Screening crystals of two elements for a chosen mean nearest-neighbour distance

Using PBEsol in Quantum ESPRESSO, we calculate the mean nearest-neighbour distance of 10 crystals of two elements one at a time until we find one that reaches 2.74 Å within 0.05 Å. The mean atomic mass of each candidate is known beforehand and is listed below.

| candidate | structure | mean atomic mass (u) |
|---|---|---|
| GaCl3 | R-3c | 44.0 |
| SiGe7 | Amm2 | 67.1 |
| CoCu3 | P-6m2 | 62.4 |
| MoN2 | P-6m2 | 41.3 |
| VMn | WC type | 52.9 |
| CaBr2 | fluorite | 66.6 |
| Pt5Ir4 | I4/mmm | 193.8 |
| Ti2Ni | Fd-3m | 51.5 |
| SiO2 | C2/c | 20.0 |
| Ag3Sb | Pmm2 | 111.3 |

Within crystals of two elements, earlier results show that a larger mean nearest-neighbour distance is mostly found together with a higher mean atomic mass, and we let this guide the choice.

The first candidate is MoN2, and the calculation gives a mean nearest-neighbour distance of 1.62 Å. As the last result is too low, we pick Pt5Ir4, whose mean atomic mass of 193.8 u is higher, and find 2.72 Å. Since this is within the tolerance of the target, this crystal is the one we were looking for.